The question here is which of 15 crystals that contain chromium has a formation energy of −2.1326 eV/atom, within 0.1000 eV/atom. The formation energy is calculated for one candidate at a time with PBE in CP2K 2026.2. For all candidates, the known mean atomic mass is given in the following table.

```
candidate,mean atomic mass (u)
CrW2CN2 (Amm2),77
NbCrCN (P3m1),43
CaCrO4 (I4_1/amd),26
CrAuSe2 (P-3m1),102
Cr2AlO4 (I4_1/amd),28
Cr3Mo3Sn2 (R32),85
NbCrO4 (I4_1md),35
MnCrTe2 (Imm2),91
Cr2MoGe6 (C222),71
YCrO3 (R-3c),38
Hf2TiCrN4 (P2/m),64
CrReW2O12 (I4/mmm),50
CrN (rock salt),33
Cr3MoN2 (Imm2),47
CrWO6 (P4/n),41
```

The choice of the next candidate draws on earlier results for crystals that contain chromium: there, a higher mean atomic mass mostly accompanies a higher formation energy.

1. First, CrReW2O12 is calculated, giving a formation energy of −1.8420 eV/atom.
2. With the value too high, NbCrCN follows, having a lower mean atomic mass of 43 u. It gives −0.4740 eV/atom.
3. Against the rule of thumb, NbCrCN lands further from the target, which shows that mean atomic mass alone does not decide the outcome. The search goes on. Since the value is too high, a crystal with a lower mean atomic mass is chosen next. This is CaCrO4, with 26 u, and it gives −2.3766 eV/atom.
4. According to a linear estimate from the last two results, the target lies at a mean atomic mass of about 28 u. Among those left, Cr2AlO4 is nearest (28 u) and gives −2.1488 eV/atom.

Since the result is close enough to the target of −2.1326 eV/atom, this is the crystal sought, found after four runs.